At which thickness of a film with (001) faces does the mean nearest-neighbour distance of SrSi (Cmcm) come to 2.8046 Å, within 0.0020 Å? Calculations with PET-OMAD-S in UPET 0.3.1 answer the question. For this question, the data set offers runs at 4.1, 8.1, 12.2 and 16.2 Å and nowhere else.

The search begins at 12.2 Å, which gives 2.8000 Å.

Since the value is too low and one run gives no direction, the next run goes to 16.2 Å. It returns 2.8043 Å.

This value falls within the tolerance of the target, so the search ends here after two runs.